## Tuning Ca4ZnO5 (I4/mmm) to a chosen minimum direct gap by varying the strain along [001] under uniaxial stress

Using SIESTA 5.4.2 with PBE, we search for the strain along [001] under uniaxial stress at which Ca4ZnO5 (I4/mmm) has a minimum direct gap of 2.768 eV, to within 0.020 eV. Runs can be done at -3, -1.5, 0, +1.5 and +3 %, but not at any setting in between or beyond.

Our starting point is 0 %, which gives 2.696 eV. We are below the target, and with only one run we cannot say which way to go. Trying +3 % gives 2.417 eV. Going this way did not help, so we try the other side at -3 % and get 2.896 eV. Drawing a straight line through the last two points puts the target near -1.4 %, so we run at -1.5 %, the closest setting available, and get 2.811 eV. Between -1.5 % and 0 %, two neighbouring settings, the result crosses the target of 2.768 eV, yet neither result is close enough to count. The best we can offer is -1.5 %, which gives 2.811 eV. Linear interpolation places the target near -0.9 %.

The runs discussed so far are summarised below in the order they were done.

```
strain (%)  minimum direct gap (eV)
0                             2.696
3                             2.417
-3                            2.896
-1.5                          2.811
```